**Locating the biaxial strain in the (0001) plane at which ScAlN2 (P3m1) reaches a target volume per atom**

The target is a volume per atom of 12.490 Å³ for ScAlN2 (P3m1), with a tolerance of 0.030 Å³. We vary the biaxial strain in the (0001) plane and calculate each setting with PBE in Quantum ESPRESSO 7.5. Only the settings -3, -1.5, 0, +1.5 and +3 % can be computed, and the search is restricted to these values.

At +3 %, the first calculation gives 12.693 Å³. The result so far is too high, and stretching a crystal usually gives it more volume. On that basis the search continues with 0 %, which returns 12.559 Å³. The last two points, joined by a straight line, suggest about -1.5 %. We take the nearest available setting, -1.5 %, which gives 12.395 Å³. Between the neighbouring settings -1.5 % and 0 % the result crosses the target of 12.490 Å³, but neither run is within the tolerance. We therefore report the closer one, 0 %, with 12.559 Å³. A straight line through the two results suggests the target lies at about -0.6 %.

Below, the same runs are set out in a single table, in the order in which they were carried out.

```json
[
  {"strain (%)": 3, "volume per atom (Å³)": 12.693},
  {"strain (%)": 0, "volume per atom (Å³)": 12.559},
  {"strain (%)": -1.5, "volume per atom (Å³)": 12.395}
]
```